## Tuning the band gap of ZrSeS (single layer) through the biaxial strain in its plane

The aim of this part of the work was to locate the biaxial strain in its plane for which the band gap of ZrSeS (single layer) equals 1.637 eV within a tolerance of 0.030 eV. The calculations were carried out with GLLB-SC in GPAW. Structural relaxation had been carried out separately with PBEsol before the properties were computed. Since runs are possible only at -1.6, -0.8, 0, +0.8 and +1.6 %, the answer is restricted to these values.

The first calculation, at 0 %, gives 1.481 eV.

This value is too low, and since a single run does not show in which direction to proceed, a second calculation was performed at -1.6 %, giving 1.144 eV.

A straight line through the last two results reaches the target at about +0.74 %. The nearest available setting is +0.8 %, which gives 1.639 eV.

This is close enough to the target of 1.637 eV to fall within the tolerance, which ended the search.

The table below lists all of the runs described above in the order in which they were performed.

| strain (%) | band gap (eV) |
|---|---|
| 0 | 1.481 |
| -1.6 | 1.144 |
| 0.8 | 1.639 |